**Finding the biaxial strain in the (001) plane that gives Ti3NbSi2Ge2 (Pmm2) a set density**

Target: a density of 5.786 g/cm³ for Ti3NbSi2Ge2 (Pmm2), within 0.008 g/cm³. Calculations with PBEsol in VASP search over biaxial strain in the (001) plane. Runs can be made at -0.8, 0, +0.8 and +1.6 % and at no other settings.

The first run, at 0 %, gives 5.903 g/cm³. It is known that stretching a crystal usually lowers its density. With the current value too high, the next setting is +0.8 %, giving 5.848 g/cm³. On a straight line through the last two points, the target lies at about +1.70 %. A run at the nearest setting, +1.6 %, gives 5.790 g/cm³. That meets the target of 5.786 g/cm³ within tolerance. The search stops here, after three runs.